Adjustment of biaxial strain in the (0001) plane to a target in-plane stress in InN (wurtzite)

For InN (wurtzite), the biaxial strain in the (0001) plane is sought at which the in-plane stress equals -7.480 GPa within a tolerance of 0.700 GPa. The calculations use PBE in GPAW. At settings other than -3, -1.5, +1.5 and +3 %, no runs could be done.

The search begins at +1.5 %, where the result is 3.436 GPa.

The current result is too high, and more stretching needs more tensile stress. This fixes the side on which the next setting is chosen. At -1.5 % the calculation gives -3.792 GPa.

A straight line through the last two runs reaches the target at about -3.0 %. The nearest available setting is -3 %, which gives -7.929 GPa.

The deviation from the target is now within the tolerance, and the search is concluded.

The following table records each run in the sequence in which it was made.

```
strain (%)	in-plane stress (GPa)
1.5	3.436
-1.5	-3.792
-3	-7.929
```